At which biaxial strain in the (0001) plane does the volume per atom of Ru (hcp) come to 12.73 Å³? The tolerance is 0.03 Å³. Runs are done with PBEsol in the unnamed code. Calculations can be done for -3, -2, -1 and 0 % and for no other settings.

First setting -1 %. The value comes out as 13.12 Å³.

The result is too high. From physics, stretching a crystal usually gives it more volume. That points to -2 % as the next setting. -2 % gives 12.93 Å³.

A straight line through the last two runs reaches the target at about -3.1 %. The nearest available setting is -3 %. It gives 12.73 Å³.

This is within the tolerance. The search ends here.